Determination of the pressure that gives InAgPCl (P-6m2) a prescribed density

This entry determines the pressure at which InAgPCl (P-6m2) attains a density of 4.702 g/cm³, within a tolerance of 0.030 g/cm³. The calculations use rVV10 and were run in VASP. Calculations can be performed only at the following settings: 0, 2, 4 and 6 GPa.

The search begins at 0 GPa, where the value obtained is 4.478 g/cm³. At this stage the result is too low. It is known that pressure raises the density, and the search therefore moves to 4 GPa, where the value is 4.865 g/cm³. A straight line through the last two runs reaches the target at about 2.3 GPa. The nearest available setting is 2 GPa, which gives 4.687 g/cm³. The deviation from the target is within the tolerance, and the search ends here.